Finding the pressure that gives Cs2SrV4O12 (P4/mmm) the right maximum zone-centre phonon frequency without LO shift

The aim here is to find the pressure at which the maximum zone-centre phonon frequency without LO shift of Cs2SrV4O12 (P4/mmm) reaches 1039 cm⁻¹, within 2 cm⁻¹. Calculations with PBEsol in VASP provide the answer. Because runs can only be performed at 0, 1.5, 3 and 6 GPa, the question comes down to choosing among these settings.

At 3 GPa, the opening run comes out at 1016 cm⁻¹.

Too low, then. With just one result there is no telling which way to turn, so the search tries 6 GPa next and obtains 1039 cm⁻¹.

The result sits close enough to the target to count as a hit, and the search finishes after two runs.